**Finding the biaxial strain in the (10-10) plane at which AlN (wurtzite) reaches a target band gap**

Using PBE in Quantum ESPRESSO, we look for the biaxial strain in the (10-10) plane that brings the band gap of AlN (wurtzite) to 4.064 eV, within 0.008 eV. What we have to work with is a fixed set of settings, namely -2.4, -1.6, -0.8 and 0 %.

Our opening run at 0 % yields 4.006 eV.

An extreme setting was tried first, and its value is too low. The search therefore moves to the remaining side, starting with -1.6 %, which yields 4.122 eV.

The linear estimate from the last two runs is about -0.80 %. We take -0.8 %, as close as we can get, which gives 4.068 eV.

This lands close enough to 4.064 eV, so we are done after three runs.